### Search among crystals that contain bismuth for a target band gap

Which of 9 crystals that contain bismuth has a band gap of 3.3 eV, within 0.1 eV? I calculated the band gap with r2SCAN in VASP, one candidate at a time. The structures used here were relaxed beforehand with PBE+D3(BJ).

The known mean atomic mass of the candidates is as follows.

```
candidate    structure  mean atomic mass (u)
BiSe             P-3m1                 144.0
Bi2Sb2Se3S3         Cm                  99.5
NaBiAsBr           R3m                  96.7
BiClO             Pnma                  86.8
NbBi2SbCl2        P3m1                 117.3
Ga2BiSbTe6          Pm                 123.6
Bi2Te2S           R-3m                 141.0
AlBiO3             R3c                  56.8
NbBiTe4          P-6m2                 135.4
```

I relied on a trend seen in earlier results for crystals that contain bismuth: where the mean atomic mass is higher, the band gap mostly falls. A first run for NbBi2SbCl2 gives 0.0 eV. Too low, so I looked for a lower mean atomic mass and took AlBiO3 (56.8 u). The result is 3.3 eV. This is the crystal sought, with a value that matches 3.3 eV within the tolerance.